**Finding the strain along [0001] under uniaxial stress at which Ga3In5Se6S2 (P3m1) reaches a target transverse strain**

Calculations with PET-MAD-S 1.6+D3(BJ) in UPET 0.3.1 are used to find the strain along [0001] under uniaxial stress at which the transverse strain of Ga3In5Se6S2 (P3m1) equals 0.104 % to within 0.020 %. Within this work, runs are possible at -1.6, -0.8, +0.8 and +1.6 % and at no other settings.

Starting at −1.6 %, the calculation gives 0.196 %. It is known that a crystal that is stretched in one direction usually shrinks across it. With the present value too high, the next run therefore uses +0.8 %, which yields −0.079 %. Drawing a straight line through the last two results puts the target at about −0.80 %, so the next run is at −0.8 %, the nearest setting available. It gives 0.092 %. Here the tolerance is met, and the search stops after three runs in total.